# Finding the strain along [100] under uniaxial stress at which FeNi6Pt (P4/mmm) reaches a target volume per atom

In this protocol the strain along [100] under uniaxial stress is varied until the volume per atom of FeNi6Pt (P4/mmm), calculated with MACE-MPA-0 in MACE, matches 11.78 Å³ within 0.01 Å³. Within the present set of calculations, the setting can take only the values 0, +1, +2 and +3 %, and values in between are not accessible.

We begin at 0 %, where the calculation yields 11.72 Å³.
As the current result is too low and stretching a crystal usually gives it more volume, the search continues on the side this indicates, with +2 %. That run gives 11.78 Å³.
This lies within the tolerance around the target of 11.78 Å³, so the search ends here after two runs.